The pressure at which the change in volume per atom of Co3RuSi8 (C2/m) equals -2.852 % within 0.100 % is sought. Calculations are carried out with PBEsol in VASP. Only the settings 1.5, 3, 4.5 and 6 GPa are available for runs.

The search is started at 4.5 GPa, where -2.203 % is found.

Because a single run gives no indication of how the setting should be changed to lower the value, a second run is performed at 6 GPa. The result is -2.882 %. With this result inside the tolerance, the search is complete after two runs.